### Search among crystals that contain gallium for a specified formation energy

Question: which of 14 crystals that contain gallium has a formation energy of −2.0025 eV/atom, within 0.0800 eV/atom? The formation energy is calculated for one candidate at a time with PBEsol in VASP. Below are the candidates with their volume per atom, obtained in earlier calculations.

| candidate | structure | volume per atom (Å³) |
|---|---|---|
| Sc4GaN5 | I4/mmm | 10.91 |
| Al2GaAu3Te6 | Cm | 30.20 |
| Al2Ga2P3Cl3 | C2 | 19.89 |
| Y2Ga8Co | P4/mmm | 17.36 |
| LiGaS2 | R3m | 19.63 |
| ScGaAs2 | P3m1 | 25.21 |
| GaAgTe2 | Ima2 | 30.17 |
| LiGaO2 | I4_1/amd | 8.72 |
| GaH3 | Fd-3m | 12.18 |
| LaAl2GaO6 | R3 | 10.39 |
| MgGa2O4 | I4/mmm | 10.56 |
| AlGaIn2P4 | I-4 | 22.64 |
| Al3Ga4BiAs6 | I-4m2 | 23.94 |
| Li3AlGa2S6 | C2/m | 15.95 |

Within crystals that contain gallium, the volume per atom and the formation energy have tended to rise together: those with a larger volume per atom mostly have a higher formation energy. This informs the choice. Y2Ga8Co was calculated first and gives −0.5387 eV/atom. That is too high, so a crystal with a smaller volume per atom is next: LiGaO2, with a volume per atom of 8.72 Å³. It gives −2.0516 eV/atom. The crystal meets the requirement, so no further candidates are checked. Total: two runs.